Here, 12 crystals of three elements are candidates. One of them should have a maximum zone-centre phonon frequency without LO shift of 389.49 cm⁻¹, within 20.00 cm⁻¹. The candidates are calculated one by one with SevenNet-l3i5, using SevenNet.

Earlier calculations give the following values of volume per atom for the candidates.

```
candidate,volume per atom (Å³)
Fe3Co10Pd (P3m1),10.8
HfNbNi2 (P4/mmm),15.5
AlAuS2 (I-42d),21.6
Zr5CN4 (I4/mmm),12.5
In2PdSn (P3m1),24.1
TiMoSi2 (Pmn2_1),14.6
Pt3IrSi4 (Pm),15.2
Nb3Al3N8 (Pm),13.7
SiTeO4 (Cmmm),11.0
Al2InSb3 (I-4m2),32.3
Ho3ScN4 (Pm-3m),13.9
CaCuO2 (P4/mmm),12.0
```

It has been found for crystals of three elements that, where the volume per atom is larger, the maximum zone-centre phonon frequency without LO shift is mostly lower. This guides the search. The first candidate is CaCuO2. Its maximum zone-centre phonon frequency without LO shift comes out as 562.22 cm⁻¹. The result is too high. A larger volume per atom is therefore sought. Pt3IrSi4 is chosen (15.2 Å³), and it gives 383.11 cm⁻¹. The target of 389.49 cm⁻¹ is met by this crystal. The search stops here.